The target is a shear modulus of 19.05 GPa, within 3.00 GPa, among 8 crystals of space group I-42m. We evaluate the candidates singly with PET-OMat-S in UPET.

From earlier calculations, the volume per atom of each candidate is known:

<table>
<tr><th>candidate</th><th>volume per atom (Å³)</th></tr>
<tr><td>Mn2Fe2Ni7Pt5</td><td>12.87</td></tr>
<tr><td>BeAl2SiN4</td><td>9.59</td></tr>
<tr><td>BeAl2SiP4</td><td>18.87</td></tr>
<tr><td>BeAl2SiAs4</td><td>21.47</td></tr>
<tr><td>Zn2Al2Pd5Pt7</td><td>15.01</td></tr>
<tr><td>Li2CdGeTe4</td><td>31.93</td></tr>
<tr><td>Al4Ga4P3N5</td><td>14.25</td></tr>
<tr><td>CaCu2GeSe4</td><td>24.61</td></tr>
</table>

Earlier work on crystals of space group I-42m shows the shear modulus mostly falling as the volume per atom rises, so candidates with a larger volume per atom are expected to have a lower shear modulus.

1. We begin with Mn2Fe2Ni7Pt5, which gives 86.79 GPa.
2. The result exceeds the target. We therefore pick CaCu2GeSe4, whose volume per atom is larger at 24.61 Å³, and obtain 13.99 GPa.
3. From a linear estimate, the target lies at a volume per atom of about 23.79 Å³. Among the candidates left, BeAl2SiAs4 is closest with 21.47 Å³, giving 46.99 GPa.

The search rule, applied to the results so far, puts the volume per atom of the wanted crystal between 21.47 Å³ and 24.61 Å³. No remaining candidate has a volume per atom in that window, so the screening stops here. The nearest value comes from CaCu2GeSe4, with 13.99 GPa.